## Finding the biaxial strain in the (10-10) plane that gives Ga2O3 (R-3c) a chosen density

The density of Ga2O3 (R-3c) is to be brought to 6.273 g/cm³, within 0.010 g/cm³, by a suitable choice of biaxial strain in the (10-10) plane. The calculations use SevenNet-0 in SevenNet. Only the settings -3.6, -2.4, -1.2 and 0 % are available for runs.

At 0 %, the first run yields 6.193 g/cm³. It is known that stretching a crystal usually lowers its density. As the value obtained so far is too low, the search moves to −2.4 %, and the result there is 6.355 g/cm³. A straight line through the last two runs reaches the target at about −1.2 %. The nearest available setting is −1.2 %, which gives 6.275 g/cm³. The result lies within the tolerance, and the search stops here.